The minimum direct gap of GaSe (R3m) was to be brought to 1.475 eV, within 0.006 eV, by choice of the strain along [11-20] under uniaxial stress. The runs used HLE17 in VASP. Relaxation of the structures had been done with HSE06+D3, ahead of the calculations listed here. No runs were possible between or beyond the listed settings, which were 0, +0.5, +1 and +1.5 %.

The run at +1.5 % came first and gave 1.382 eV.

After the first run at an extreme setting gave a value that was too low, the search was limited to settings on one side. The result for +0.5 % was 1.473 eV.

With this the target was reached within the tolerance. The search took two runs in total.